We want to find the strain along [0001] under uniaxial stress that brings the mean nearest-neighbour distance of Pt (hcp) to 2.7746 Å, with a tolerance of 0.0010 Å, using MACE-MPA-0 calculations in MACE 0.3.16. In this exercise the calculations can be carried out only at the settings -1.5, -0.75, 0, +0.75 and +1.5 %, so the answer must be chosen from among these values.

We begin at 0 % and obtain 2.7808 Å. We are above the target and do not yet know the direction to move in, so we calculate at +0.75 % as well and get 2.7744 Å. This falls within the tolerance, and with it the search ends after two runs in all. An interpolation between the runs places the exact value of 2.7746 Å at about +0.727 %.